Which of the films with (001) faces that contain oxygen has the electron affinity we need

My goal was to find, among 11 films with (001) faces that contain oxygen, one whose electron affinity comes to 5.0 eV within 0.2 eV. I ran PBE calculations in SIESTA for one candidate at a time. The crystal structures I started from were relaxed with PBEsol.

Here is the band gap for each candidate, taken from earlier calculations:

| candidate | crystal structure | film | band gap (eV) |
|---|---|---|---|
| SnSO(001) | P2_13 | 8.6 Å | 0.71 |
| KClO4(001) | Pnma | 7.3 Å | 5.91 |
| Al2O3(001) | C2/m | 5.5 Å | 3.11 |
| ZnWO4(001) | – | 7 Å, O at the surface | 2.21 |
| CaMoO4(001) | I4_1/a | 5.7 Å | 3.55 |
| Zn3W3S4O8(001) | – | 7 Å, S at the surface | 1.89 |
| LaScO3(001) | Pnma | 8.5 Å | 3.55 |
| La2SO6(001) | C2/c | 4.0 Å | 4.78 |
| La2CdSnO6(001) | P2_1/c | 9.0 Å | 2.02 |
| AgO(001) | I4_1/a | 11.5 Å | 0.25 |
| WPbO4(001) | I4_1/a | 8.9 Å | 2.96 |

Earlier results for films with (001) faces that contain oxygen show that those with a larger band gap mostly have a smaller electron affinity, so I used that to guide my choice.

For LaScO3(001), my first calculation, I got 1.9 eV.

As the last result was too low, the search moved to a smaller band gap and took SnSO(001) (0.71 eV), giving 5.2 eV.

So this is the crystal I was looking for, and I stopped after two runs.